Question: which of 8 crystals of two elements reaches a minimum direct gap of 5.043 eV, within 0.200 eV? Candidates are taken one by one and calculated with SCAN in VASP. All structures used here come from an earlier relaxation with PBE.

The mean atomic mass of each candidate is already known and is listed below.

```
candidate       mean atomic mass (u)
Ge3N4 (P6_3/m)                  39.1
ZnAs (Pbca)                     70.2
SiGe (P3m1)                     50.4
AgTe (Pnma)                    117.7
FeSi (P2_13)                    42.0
SiO2 (C222_1)                   20.0
Ta2O5 (I4/mmm)                  63.1
Sn3N4 (P6_3/m)                  58.9
```

For crystals of two elements, earlier results suggest that mean atomic mass and minimum direct gap move in opposite directions: a higher mean atomic mass usually means a smaller minimum direct gap. This is how the candidates are chosen. The first candidate is ZnAs, with a minimum direct gap of 0.855 eV. That is below the target, so the next candidate has a lower mean atomic mass: SiO2, at 20.0 u. It gives 6.024 eV. Through the last two results a straight line suggests a mean atomic mass near 29.5 u. Ge3N4, at 39.1 u, is the nearest of the remaining candidates and gives 2.268 eV. Summary after three runs: the wanted crystal should have a mean atomic mass somewhere between 20.0 u and 39.1 u, going by the results and the rule behind the search. The untried candidates all lie outside this range, so the search ends here. The closest value obtained was 6.024 eV, for SiO2.